At which biaxial strain in the (0001) plane does the minimum direct gap of AlBiO3 (R3m) come to 3.553 eV, within 0.008 eV? This is answered by r2SCAN calculations carried out in VASP 6.6.1. Results can be obtained at -2.4, -1.2, 0, +1.2 and +2.4 % and at no intermediate or additional settings.

The calculation at 0 % yields 3.479 eV.

Since the result is too low and one run does not show the direction, −2.4 % is tried next. The result is 3.389 eV.

The linear estimate based on the last two runs is +2.0 %. Taking the nearest available setting, +2.4 %, yields 3.556 eV.

The target of 3.553 eV is thus met within the tolerance, and the search is concluded after three runs.